**Screening crystals of the CdI2 type for a target bulk modulus**

The question here is which of 10 crystals of the CdI2 type has a bulk modulus of 72.8 GPa, within 1.0 GPa, where the bulk modulus is calculated with PBE+D3(BJ) in VASP one candidate at a time.

We start from the formation energy of each candidate, which earlier calculations provide, as shown in the following table.

<table>
<tr><th>candidate</th><th>formation energy (eV/atom)</th></tr>
<tr><td>CdCl2</td><td>-1.1845</td></tr>
<tr><td>VSe2</td><td>-0.6869</td></tr>
<tr><td>TaSe2</td><td>-0.7899</td></tr>
<tr><td>NbS2</td><td>-1.1423</td></tr>
<tr><td>HfTe2</td><td>-0.8163</td></tr>
<tr><td>PdTe2</td><td>-0.3484</td></tr>
<tr><td>MgBr2</td><td>-1.7337</td></tr>
<tr><td>SnSe2</td><td>-0.3680</td></tr>
<tr><td>HfSe2</td><td>-1.3375</td></tr>
<tr><td>TiTe2</td><td>-0.7008</td></tr>
</table>

Among crystals of the CdI2 type, a higher formation energy has mostly gone together with a higher bulk modulus in earlier results. We use this to choose the next candidate.

A first calculation for HfSe2 gives a bulk modulus of 36.8 GPa.

Because the result is too low, we choose PdTe2 next, whose formation energy of -0.3484 eV/atom is higher. Its value is 72.8 GPa.

This crystal meets the tolerance, and the search closes after two runs.